## Search among crystals that contain cadmium for a crystal with a specified Young's modulus

To identify a crystal with a Young's modulus of 58 GPa (tolerance 1 GPa) among 13 crystals that contain cadmium, PBE calculations were run in VASP for one candidate at a time. Earlier calculations had given the formation energy of every candidate. These values are collected in the following table.

```json
[
  {"candidate": "ZnCd2S3", "structure": "P3m1", "formation energy (eV/atom)": -0.663},
  {"candidate": "Cd2AsBr", "structure": "P3m1", "formation energy (eV/atom)": -0.373},
  {"candidate": "Cd2TeSe", "structure": "P4/mmm", "formation energy (eV/atom)": -0.346},
  {"candidate": "Al6Cd4SO12", "structure": "I-43m", "formation energy (eV/atom)": -2.342},
  {"candidate": "Cd4TeSe2S", "structure": "Pmm2", "formation energy (eV/atom)": -0.570},
  {"candidate": "CsCdF3", "structure": "cubic perovskite", "formation energy (eV/atom)": -2.451},
  {"candidate": "Mg2ZnCdS4", "structure": "I-42m", "formation energy (eV/atom)": -1.064},
  {"candidate": "Zn2Cd2HgS5", "structure": "R3m", "formation energy (eV/atom)": -0.566},
  {"candidate": "Li3Cd", "structure": "Cu3Au type", "formation energy (eV/atom)": -0.174},
  {"candidate": "ZnCd2TeSe2", "structure": "P3m1", "formation energy (eV/atom)": -0.576},
  {"candidate": "GaInCdSe4", "structure": "I-4", "formation energy (eV/atom)": -0.601},
  {"candidate": "ZnCd3Te3Se", "structure": "R3m", "formation energy (eV/atom)": -0.489},
  {"candidate": "MgCdS2", "structure": "R3m", "formation energy (eV/atom)": -1.022}
]
```

Earlier results for crystals that contain cadmium had shown a tendency for those with a higher formation energy to have a lower Young's modulus, and the search made use of this. Starting with Li3Cd, we obtained 28 GPa. The result was too low, so a crystal with a lower formation energy was chosen next: Mg2ZnCdS4, with a formation energy of −1.064 eV/atom. It gave 58 GPa. This crystal was therefore the one sought, and the search ended.